A screen of crystals of space group P3m1 for a target maximum zone-centre phonon frequency without LO shift

This entry searches 12 crystals of space group P3m1 for a maximum zone-centre phonon frequency without LO shift of 232 cm⁻¹. A deviation of 20 cm⁻¹ is accepted. Each candidate is calculated in turn with PBEsol+D3 in SIESTA 5.4.2.

Earlier calculations give the mean nearest-neighbour distance of each candidate. The table lists these values.

| candidate | mean nearest-neighbour distance (Å) |
|---|---|
| Al2CS | 2.04 |
| GaInSb2 | 2.70 |
| Al2SbAs | 2.52 |
| Zn4TeS3 | 2.33 |
| Al2BiAs | 2.54 |
| GaInN2 | 2.00 |
| Al2SbP | 2.45 |
| GaInAs2 | 2.51 |
| MgGeN2 | 1.88 |
| Ga2In2Se3S | 2.54 |
| Zn3Te2Se | 2.53 |
| GaInP2 | 2.41 |

Earlier results for crystals of space group P3m1 show a trend. Those with a larger mean nearest-neighbour distance mostly have a lower maximum zone-centre phonon frequency without LO shift. This guides the choice of candidate.

The first candidate is Al2BiAs. Its maximum zone-centre phonon frequency without LO shift comes out as 358 cm⁻¹. This is above the target. The next candidate should have a larger mean nearest-neighbour distance. The choice is GaInSb2 (2.70 Å), which gives 213 cm⁻¹. The crystal matches the target within the tolerance. No further candidates are needed.